In this example we search 11 crystals of four elements for a formation energy of -2.332 eV/atom, allowing 0.100 eV/atom, and we calculate the formation energy of one candidate at a time with PBEsol in the unnamed plane-wave code. Earlier calculations provide the mean nearest-neighbour distance for each of the candidates, and we collect these values in the table that follows.

\begin{tabular}{lr}
\hline
candidate & mean nearest-neighbour distance (Å) \\
\hline
Y3Mg3Ag2Hg (Amm2) & 2.889 \\
Ti4Ni3PtSi4 (Pm) & 2.394 \\
Ti4Ni3Si3Ge2 (C2) & 2.433 \\
RbKNb2O6 (R3m) & 2.071 \\
TaMoAsC (P3m1) & 2.314 \\
Mg2CdWTe6 (Pmmn) & 2.760 \\
Al3GaAsP3 (Pmm2) & 2.380 \\
Mg2SiGeN4 (I-4) & 1.855 \\
Sr2CdWO6 (Imm2) & 2.073 \\
LaLu2YO6 (Pm) & 2.222 \\
AlGaIn2Te4 (I222) & 2.862 \\
\hline
\end{tabular}

Among crystals of four elements, a larger mean nearest-neighbour distance has mostly gone together with a higher formation energy in earlier results. We use this trend to decide which candidate to try next.

1. The first candidate is Ti4Ni3PtSi4, and the calculation gives a formation energy of -0.956 eV/atom.
2. This is too high, so a crystal with a smaller mean nearest-neighbour distance is chosen next: Sr2CdWO6, with a mean nearest-neighbour distance of 2.073 Å. It gives -2.386 eV/atom.

The result lies close enough to the target of -2.332 eV/atom, and this crystal is therefore the one sought.